Selection of a crystal with a given electron affinity from single layers

Among 14 single layers, one with an electron affinity of 5.4 eV ± 0.2 eV is to be found. r2SCAN+D3(BJ) calculations in GPAW 26.7.0 are made for one candidate at a time. The band gap of each candidate, known from earlier calculations, is listed in the table below.

| candidate | band gap (eV) |
|---|---|
| ZrSn3Se8 | 0.56 |
| MgI2 | 4.32 |
| Zr2HfTiSe8 | 0.43 |
| HgPbTe2 | 0.79 |
| AlClO | 6.95 |
| GeSnS4 | 1.74 |
| GeSn3S8 | 1.51 |
| WMo2Se6 | 1.58 |
| In2Te5 | 1.36 |
| BiSbTeSe2 | 1.14 |
| WMoSe4 | 1.59 |
| HfS2 | 1.65 |
| MgCdH4O4 | 3.24 |
| PtSnS4 | 1.44 |

Previous calculations on single layers mostly show a smaller electron affinity for those with a larger band gap. The search was guided accordingly. The first candidate is WMoSe4, for which 3.9 eV is obtained. Since the value is too low, a smaller band gap is looked for. Zr2HfTiSe8 (0.43 eV) is chosen and gives 5.4 eV. The search is complete at this point. The crystal sought is this one, found after two runs.